## Screening crystals of space group R-3m for a target band gap

Which of 12 crystals of space group R-3m has a band gap of 1.1 eV, within 0.1 eV? Calculations in GPAW with PBE answer this, one candidate after another. The crystal structures had been relaxed beforehand with a different method, LDA. The following table gives one known value per candidate, the mean atomic mass.

```json
[
  {"candidate": "RbKGe2O3", "mean atomic mass (u)": 45},
  {"candidate": "AgBiO2", "mean atomic mass (u)": 87},
  {"candidate": "Li2Zn4PdPt", "mean atomic mass (u)": 72},
  {"candidate": "RbKPb2O3", "mean atomic mass (u)": 84},
  {"candidate": "RbScO2", "mean atomic mass (u)": 41},
  {"candidate": "ScTlO2", "mean atomic mass (u)": 70},
  {"candidate": "Ca2Pt3O8", "mean atomic mass (u)": 61},
  {"candidate": "Sr3P2O8", "mean atomic mass (u)": 35},
  {"candidate": "RbKSn2O3", "mean atomic mass (u)": 59},
  {"candidate": "MgZnO2", "mean atomic mass (u)": 30},
  {"candidate": "Ba2Pt3O8", "mean atomic mass (u)": 76},
  {"candidate": "AlIr", "mean atomic mass (u)": 110}
]
```

Earlier results for crystals of space group R-3m help here. In them, mean atomic mass and band gap mostly move in opposite directions. The choice of candidate follows from this. The search begins with MgZnO2, which gives 2.9 eV. This result is too high. A crystal with a higher mean atomic mass is tried next. That is RbKSn2O3, with a mean atomic mass of 59 u. It gives 0.9 eV. This result is too low. A crystal with a lower mean atomic mass is tried next. That is RbKGe2O3, with a mean atomic mass of 45 u. It gives 1.2 eV. The result lies within the tolerance. So this is the crystal sought.